Calculations with r2SCAN, run in VASP 6.6.1, are used to find the share of Sb replaced by As that brings the formation energy of AlGa4Sb5 (Imm2) to −0.361 eV/atom, allowing 0.010 eV/atom either way. Only certain settings are open to the calculations here, namely 0, 40, 60, 80 and 100 %.

At 40 %, the starting point, the result is −0.315 eV/atom. So far the value is too high, and with a single run there is no telling which direction helps. At 80 %, the second run gives −0.428 eV/atom. The linear estimate from the two latest runs is about 56 %. Running at 60 %, the nearest possible setting, gives −0.366 eV/atom. That is within the tolerance, so the search stops here.